Log: screening crystals of space group I-42m by formation energy

Target: a formation energy of −0.74 eV/atom, within 0.06 eV/atom, among 9 crystals of space group I-42m. Calculations are PBEsol in VASP 6.6.1, one candidate per run.

The volume per atom for every candidate is known from previous runs. Here they are:

```
candidate   volume per atom (Å³)
CaRu2PbO6                   11.7
Zn2InAgTe4                  30.4
HfMnCu2S4                   19.4
MnIn2SnTe4                  29.1
ZnBePb2As4                  24.7
B4Sb3As                     16.8
Al2CuAgS4                   19.3
In2CdSe4                    28.0
LaSn2O6                     14.3
```

Among crystals of space group I-42m, a larger volume per atom has mostly gone with a higher formation energy in earlier results, so I let that guide the choice.

I started with In2CdSe4 and got −0.53 eV/atom.

That is too high, so next is a crystal with a smaller volume per atom: HfMnCu2S4, at 19.4 Å³. It gives −0.74 eV/atom.

Good enough: this crystal meets the target, and it took two runs.